Calculations with PBEsol in the unnamed plane-wave code were used to find the strain along [010] under uniaxial stress at which the volume per atom of Al4Ni3 (C2/m) came to 14.151 Å³, to within 0.010 Å³. Runs were available for -2, -1, 0, +1 and +2 %, and only for these.

The first run, at 0 %, gave 14.025 Å³. The value so far was too low. Because stretching a crystal usually gives it more volume, the next run used +1 %, which gave 14.077 Å³.

A straight line through the last two runs reached the target at about +2.4 %. The nearest available setting was +2 %, which gave 14.145 Å³. This was within the tolerance, and the search ended after three runs.